The question is which of 13 crystals that contain tin reaches a density of states near the Fermi level of 0.48 states/eV per atom, within 0.02 states/eV per atom. Candidates are calculated one after another using LDA in GPAW. The crystal structures had been relaxed with rVV10 before these calculations. Known mean atomic mass of each candidate:

| candidate | structure | mean atomic mass (u) |
|---|---|---|
| Si3Sn2Pb2C3 | P3m1 | 77 |
| TaSn2S6 | P-3m1 | 68 |
| CdGe2SnO5 | P3m1 | 51 |
| ReSn2S6 | P-3m1 | 68 |
| NbSnTeSe3 | P3m1 | 96 |
| WSnTe4 | P3m1 | 135 |
| Sn2TeSe2S | P3m1 | 93 |
| Si3SnPbC3 | P3m1 | 56 |
| SiSnTe | P4/nmm | 91 |
| ReSnS4 | P-6m2 | 72 |
| TiSnPb2S6 | Pm | 77 |
| SnC | P3m1 | 65 |
| Si3Ge2SnC2 | P3m1 | 47 |

In crystals that contain tin, mean atomic mass is a useful guide, since earlier results mostly pair a higher mean atomic mass with a higher density of states near the Fermi level. The first candidate is NbSnTeSe3. Its density of states near the Fermi level comes out as 0.65 states/eV per atom. That is too high, so the next candidate should have a lower mean atomic mass: Si3Sn2Pb2C3, with 77 u, which gives 0.37 states/eV per atom. To raise the result, the next crystal has a higher mean atomic mass: SiSnTe, at 91 u. Its calculation gives 0.47 states/eV per atom. Close enough to 0.48 states/eV per atom, so this crystal is the one looked for.